Screening crystals of space group Pm-3m that contain nitrogen for a chosen value of maximum zone-centre phonon frequency without LO shift

Which of these 12 crystals of space group Pm-3m that contain nitrogen has a maximum zone-centre phonon frequency without LO shift of 346 cm⁻¹, within 10 cm⁻¹? I answered this with PBEsol calculations in VASP 6.6.1, one candidate after another.

Earlier calculations give the following bulk modulus for the candidates:

| candidate | bulk modulus (GPa) |
|---|---|
| TiNb3N4 | 327.5 |
| Sc4CN3 | 199.2 |
| V4C3N | 333.4 |
| Cr3AlN | 257.3 |
| Ba3PN | 43.1 |
| Sc3InN4 | 203.7 |
| Ti4C3N | 276.1 |
| Ti4CN3 | 294.7 |
| Sc4C3N | 173.9 |
| Ca3PN | 67.5 |
| GaCo3N | 241.7 |
| ZrHf3N4 | 287.5 |

In earlier results for crystals of space group Pm-3m that contain nitrogen, the bulk modulus and the maximum zone-centre phonon frequency without LO shift mostly rise together, with a higher bulk modulus usually meaning a higher maximum zone-centre phonon frequency without LO shift. This guides my choice.

For Ba3PN, the first candidate, I get 131 cm⁻¹. To bring the value up I go to a higher bulk modulus: Sc4CN3 at 199.2 GPa gives 536 cm⁻¹. To bring the value down I go to a lower bulk modulus: Ca3PN at 67.5 GPa gives 386 cm⁻¹. I made three runs in total and stop here. The bulk modulus of the wanted crystal should lie between 43.1 GPa and 67.5 GPa, according to the results and the guiding rule, yet no candidate left to try falls between those values. The closest I came was 386 cm⁻¹, for Ca3PN.